The task is to find, among 12 crystals that contain zinc, one with a formation energy of -0.64 eV/atom, within 0.07 eV/atom. Candidates are calculated one by one with LDA in SIESTA.

The table lists the volume per atom of each candidate from earlier calculations.

```
candidate	structure	volume per atom (Å³)
ZnHgTeS	P3m1	26.201
ZnAl3GaCdO8	R3m	10.001
ZnSiSbAs	I2_12_12_1	23.965
Zn2Cd2TeSe3	R3m	26.400
ZnHg2PbTe4	R3m	34.642
MnZnCdSe3	Imm2	24.608
ZnCu2SnSe2S2	Fmm2	20.870
Zn4TeSeS2	Pm	21.186
MnZnCdS3	Imm2	21.098
Mg2ZnCdSO3	Pm	14.512
Zn2AlAgS4	I-42m	19.667
ZnPb4Se5	I4/mmm	26.490
```

Among crystals that contain zinc, those with a larger volume per atom mostly have a higher formation energy. We use this trend to choose the next candidate.

The first candidate is Zn2AlAgS4. Its formation energy comes out at -0.86 eV/atom.

Below target. We move to a larger volume per atom and calculate Zn4TeSeS2, at 21.186 Å³. This gives -0.64 eV/atom.

Its result meets the target of -0.64 eV/atom. This crystal is the answer.